# Finding the right biaxial strain in the (0001) plane for a chosen strain normal to the plane in ZnBeTeSe (P3m1)

The goal is a strain normal to the plane of -0.653 % for ZnBeTeSe (P3m1), give or take 0.070 %. The question is what biaxial strain in the (0001) plane gets there. We use LDA calculations in GPAW to find out. Runs were possible at a fixed set of settings only. These were -1.5, -0.75, +0.75 and +1.5 %.

The first run is at +0.75 %. It gives -0.336 %.

It is known that a crystal that is stretched in a plane usually gets thinner across it. With the value too high, the search turns to +1.5 %. The result there is -0.662 %.

Done. At +1.5 %, we get -0.662 %. In total, the search needed two runs.

To hit -0.653 % exactly, the setting would be roughly +1.479 %, judging by interpolation between the runs.